# Finding the share of Zn replaced by Cd that gives ZnSe (zinc blende) a chosen volume per atom

At what share of Zn replaced by Cd does the volume per atom of ZnSe (zinc blende) reach 26.5 Å³, within 0.2 Å³? We answer this with calculations using Stillinger-Weber in LAMMPS 22 Jul 2025. Only the following settings are available for runs: 0, 25, 50, 75 and 100 %.

The first run, at 100 %, gives 27.7 Å³. The result at the extreme setting exceeds the target, which leaves settings on a single side. Of these, 75 % is the next to run, and it returns 26.4 Å³. The value falls within the tolerance, so no further runs are needed. In all, the search took two runs.